Finding a crystal with a wanted lattice parameter b among crystals of space group I2_12_12_1 that contain phosphorus

We searched 15 crystals of space group I2_12_12_1 that contain phosphorus for a lattice parameter b of 5.62 Å within 0.05 Å, calculating one candidate at a time with PET-OMat-S in UPET 0.3.1. Listed below is the mean atomic mass of each candidate, already known:

```json
[
  {"candidate": "MgSnAsP", "mean atomic mass (u)": 62.23},
  {"candidate": "GaBSbP", "mean atomic mass (u)": 58.32},
  {"candidate": "In4As3P", "mean atomic mass (u)": 89.38},
  {"candidate": "Al3InAs2P2", "mean atomic mass (u)": 50.94},
  {"candidate": "MgSnBiP", "mean atomic mass (u)": 95.74},
  {"candidate": "CdSnAsP", "mean atomic mass (u)": 84.25},
  {"candidate": "AlGaPN", "mean atomic mass (u)": 35.42},
  {"candidate": "MgPbAsP", "mean atomic mass (u)": 84.35},
  {"candidate": "MgSnSbP", "mean atomic mass (u)": 73.94},
  {"candidate": "Al3AgAsPTe2", "mean atomic mass (u)": 68.74},
  {"candidate": "AlGaAsP", "mean atomic mass (u)": 50.65},
  {"candidate": "InCuPI", "mean atomic mass (u)": 84.06},
  {"candidate": "AlIn3P4", "mean atomic mass (u)": 61.92},
  {"candidate": "AlBPN", "mean atomic mass (u)": 20.69},
  {"candidate": "ZnGeSbP", "mean atomic mass (u)": 72.69}
]
```

The choice is guided by earlier results for crystals of space group I2_12_12_1 that contain phosphorus: where the mean atomic mass is higher, the lattice parameter b is mostly larger. We start with CdSnAsP, which gives 6.14 Å. Too high. Next is AlIn3P4, with the lower mean atomic mass of 61.92 u, giving 5.84 Å. The last two results, joined by a straight line, suggest a mean atomic mass of roughly 45.54 u. The remaining candidate nearest to it, AlGaAsP at 50.65 u, yields 5.63 Å. That matches 5.62 Å within tolerance, and this crystal is the one looked for, found after three runs.